**Which strain along [0001] under uniaxial stress gives Al4C3 (R-3m) the wanted Debye temperature**

At which strain along [0001] under uniaxial stress does the Debye temperature of Al4C3 (R-3m) reach 896.2 K, within 0.7 K? We answer this with PBEsol calculations in Quantum ESPRESSO 7.5. Only the settings 0, +0.8, +1.6 and +2.4 % are available for runs.

The search begins at 0 %, with a result of 904.7 K.

Because the first run already sits at an extreme setting and its value is too high, the search can only move in one direction. The next run takes +1.6 % and yields 895.9 K.

The target of 896.2 K is met within the tolerance, so no further run is needed.

Between the runs, exactly 896.2 K corresponds to about +1.545 % by interpolation.